### Crystals that contain tellurium screened for a target Debye temperature

Among 9 crystals that contain tellurium, the task is to find one with a Debye temperature of 179.04 K, within 4.00 K. The Debye temperature is calculated with PBE in VASP, one candidate at a time.

The table below lists the mean atomic mass of each candidate, which is already known.

```json
[
  {"candidate": "CdTe (rock salt)", "mean atomic mass (u)": 120.0},
  {"candidate": "ZnHg2Te2S (Cm)", "mean atomic mass (u)": 125.6},
  {"candidate": "TlBiTe2 (R-3m)", "mean atomic mass (u)": 167.1},
  {"candidate": "Zn3Hg3Te2Se3S (P31m)", "mean atomic mass (u)": 110.2},
  {"candidate": "Ru2Sb2TeS (P2_1)", "mean atomic mass (u)": 100.9},
  {"candidate": "MgPbTeSe (R3m)", "mean atomic mass (u)": 109.5},
  {"candidate": "LiAlTe2 (R-3m)", "mean atomic mass (u)": 72.3},
  {"candidate": "Mg5HgTe4Se2 (P3m1)", "mean atomic mass (u)": 82.5},
  {"candidate": "Cd2TeSe (P-4m2)", "mean atomic mass (u)": 107.8}
]
```

Earlier results for crystals that contain tellurium show that those with a higher mean atomic mass mostly have a lower Debye temperature. This guides the choice of candidates.

The search begins with MgPbTeSe. Its Debye temperature is 207.31 K. Since the value is too high, the next choice is CdTe, with a higher mean atomic mass of 120.0 u. The result is 179.31 K. This is the crystal the search was looking for.